The task: find, among 13 crystals that contain germanium, a crystal whose longitudinal speed of sound is 7.40 km/s within 0.20 km/s. We run PBEsol in VASP, one candidate at a time. Earlier calculations provide the mean nearest-neighbour distance for every candidate, listed in the following table.

| candidate | mean nearest-neighbour distance (Å) |
|---|---|
| Mg2TiGeO6 (R3) | 1.90 |
| ZrHfSiGeO8 (I-4) | 1.79 |
| GeSnS4 (P222_1) | 2.29 |
| Si2Ge3Sn (Cm) | 2.44 |
| SiGe2SnO8 (P-1) | 1.85 |
| Si3Ge2Sn (P3m1) | 2.43 |
| NbGe (rock salt) | 2.60 |
| GeSb (rock salt) | 2.87 |
| HfNbGe2 (P4/mmm) | 2.64 |
| Li4Al4SiGe3 (P-43m) | 2.56 |
| SiGe2Sn (P-4m2) | 2.48 |
| CsKGeF6 (P3m1) | 2.06 |
| HfSi2GeO8 (C222) | 1.82 |

We can use what is known for crystals that contain germanium. In earlier results, those with a larger mean nearest-neighbour distance mostly had a lower longitudinal speed of sound, so that is how we pick. We start with CsKGeF6: 2.64 km/s. Too low. We move to a smaller mean nearest-neighbour distance and take ZrHfSiGeO8, with 1.79 Å, which gives 7.36 km/s. This is the crystal we were after, found after two runs.